Aim: find which of 10 crystals of space group Amm2 has a maximum zone-centre phonon frequency without LO shift of 583.1 cm⁻¹, within 20.0 cm⁻¹. The maximum zone-centre phonon frequency without LO shift is calculated with PET-OMAD-S in UPET 0.3.1, one candidate at a time.

Table: mean nearest-neighbour distance for each candidate, from earlier calculations.

| candidate | mean nearest-neighbour distance (Å) |
|---|---|
| Si5C3 | 1.84 |
| Sr2Zr2P3Cl3 | 2.63 |
| HfSi3C4 | 1.92 |
| ZrSi3C4 | 1.92 |
| ZrTi2VN2 | 2.05 |
| TaNbB2 | 2.14 |
| Si2Sn3C3 | 1.98 |
| La2ZnSi | 2.86 |
| TiSi3C4 | 1.91 |
| BaTiO3 | 2.06 |

Guide for the search: in earlier results for crystals of space group Amm2, the maximum zone-centre phonon frequency without LO shift is mostly lower where the mean nearest-neighbour distance is larger.

The search starts with Sr2Zr2P3Cl3. Result: 400.0 cm⁻¹. Too low. So the next candidate has a smaller mean nearest-neighbour distance. This is TaNbB2, at 2.14 Å. Result: 596.9 cm⁻¹. It meets the target of 583.1 cm⁻¹ within the tolerance. The search stops after two runs.